This search looks through 8 crystals of space group P4mm for a maximum atomic spin moment of 1.006 μB, within 0.090 μB. I ran LDA calculations in VASP for one candidate after another. Before these calculations, I relaxed all structures with PBE.

Earlier calculations provide the density of states near the Fermi level for all candidates. I list them here.

| candidate | DOS within 0.2 eV of the Fermi level (states/eV per atom) |
|---|---|
| Co2Cu4PdPt | 0.79 |
| Mn3Co3Pt2 | 1.48 |
| SrRu2PbO6 | 0.70 |
| MnFeCoPd | 1.31 |
| MnFeCoNi | 1.03 |
| FeCoNiPd | 1.05 |
| Co2Cu4PtRu | 0.80 |
| ScTaFeCo | 0.90 |

For crystals of space group P4mm, earlier results show that a higher density of states near the Fermi level mostly goes with a larger maximum atomic spin moment, and I choose the next candidate on that basis.

My first calculation was for MnFeCoNi. It gave 3.183 μB. The result is above the target. Next came SrRu2PbO6, with a lower density of states near the Fermi level of 0.70 states/eV per atom, which gave 0.949 μB. For SrRu2PbO6 I obtained 0.949 μB, which meets the target. In total I needed two runs.